The aim is to find the strain along [001] under uniaxial stress at which Ta2O5 (Cm) has an effective hole mass of 2.28 mₑ, within 0.01 mₑ. Method: PBE in VASP 6.6.1. Calculations can be done at 0, +1.5, +3 and +4.5 % and at no other setting.

First run: 0 %, result 2.26 mₑ. Starting at the extreme setting left a value that is too low. Every remaining setting lies on one side. The next run uses +1.5 % and gives 2.28 mₑ. The result lies within the tolerance, so no further run is needed.